The aim is to find the biaxial strain in the (001) plane that brings the volume per atom of Co3Ni2Si10 (Immm) to 12.76 Å³, with a tolerance of 0.03 Å³. Runs were done with r2SCAN in VASP 6.6.1. Only a fixed set of settings can be used for the runs, namely -2, -1, 0, +1 and +2 %.

Starting at -2 %, the result is 12.29 Å³. The value so far is too low. Since stretching a crystal usually gives it more volume, the next run uses -1 %, which gives 12.45 Å³. A straight line through the last two runs reaches the target at about +0.9 %. The nearest available setting is +1 %, which gives 12.76 Å³. The target of 12.76 Å³ is thus met within tolerance, and the search stops here.

A summary of all runs, in the order of execution, is given here.

| strain (%) | volume per atom (Å³) |
|---|---|
| -2 | 12.29 |
| -1 | 12.45 |
| 1 | 12.76 |